## Finding a match for a given minimum optical phonon frequency in crystals of the Cu3Au type

There are 15 crystals of the Cu3Au type. We need one with a minimum optical phonon frequency of 100 cm⁻¹ within 5 cm⁻¹. Each candidate is run separately with PBE in GPAW.

Earlier runs already give the mean nearest-neighbour distance for all candidates. See the table.

| candidate | mean nearest-neighbour distance (Å) |
|---|---|
| FeAg3 | 2.87 |
| MgAg3 | 2.94 |
| ScPd3 | 2.83 |
| Mg3Zr | 3.15 |
| CuAu3 | 2.87 |
| FeCo3 | 2.51 |
| Cu3Si | 2.58 |
| MnPt3 | 2.78 |
| LiGa3 | 2.89 |
| ZrZn3 | 2.87 |
| HfAg3 | 3.00 |
| InPt3 | 2.86 |
| AlAg3 | 2.89 |
| LaIn3 | 3.38 |
| TaCo3 | 2.57 |

For crystals of the Cu3Au type, earlier results show a trend: those with a larger mean nearest-neighbour distance mostly have a lower minimum optical phonon frequency. The search uses this.

The first run is on ZrZn3. It gives 110 cm⁻¹.

Too high. We choose MgAg3, with a larger mean nearest-neighbour distance of 2.94 Å. It gives 96 cm⁻¹.

This crystal fits the target 100 cm⁻¹. The search ends here, after two runs.